The question was at which biaxial strain in the (111) plane the strain normal to the plane of CsCl (CsCl type) came to −0.6 %, within 0.1 %. This was answered by PBEsol calculations in Quantum ESPRESSO. We could run the calculations at -1.5, -0.75, +0.75 and +1.5 %, and at no other settings.

First run at +1.5 %: −1.1 %. So far the result was too low. It is known that a crystal that is stretched in a plane usually gets thinner across it. On that basis +0.75 % was chosen next. It gave −0.6 %. The search ended here, since the result was inside the tolerance. Total: two runs.